The target is a maximum zone-centre phonon frequency without LO shift of 632.06 cm⁻¹, within 20.00 cm⁻¹, among 11 crystals of three elements. Each candidate is calculated separately with PET-MAD-S 1.6 in UPET.

The table lists the volume per atom of each candidate from earlier calculations.

```json
[
  {"candidate": "In5Sb2As3", "structure": "Imm2", "volume per atom (Å³)": 30.9},
  {"candidate": "Hf3TaC4", "structure": "Pm-3m", "volume per atom (Å³)": 12.1},
  {"candidate": "TaVO5", "structure": "P-1", "volume per atom (Å³)": 11.1},
  {"candidate": "Ni2SeS", "structure": "P-6m2", "volume per atom (Å³)": 14.2},
  {"candidate": "PdPtSi", "structure": "half-Heusler", "volume per atom (Å³)": 15.3},
  {"candidate": "Zr2CN", "structure": "P-3m1", "volume per atom (Å³)": 12.5},
  {"candidate": "Ge5SnN8", "structure": "I-4", "volume per atom (Å³)": 11.9},
  {"candidate": "TaGe2B", "structure": "R3m", "volume per atom (Å³)": 15.2},
  {"candidate": "WMoC", "structure": "R3m", "volume per atom (Å³)": 12.3},
  {"candidate": "AlInAs2", "structure": "R3m", "volume per atom (Å³)": 25.6},
  {"candidate": "GeSn5C4", "structure": "R3m", "volume per atom (Å³)": 18.1}
]
```

In earlier results for crystals of three elements, volume per atom and maximum zone-centre phonon frequency without LO shift mostly move in opposite directions, a larger volume per atom coming with lower values of maximum zone-centre phonon frequency without LO shift. The next candidate is chosen accordingly.

Calculated first, Ge5SnN8 gives 849.44 cm⁻¹. This is above the target. A candidate with a larger volume per atom should help, and GeSn5C4 has one, at 18.1 Å³. Its result is 626.94 cm⁻¹. This crystal is the one looked for, found after two runs.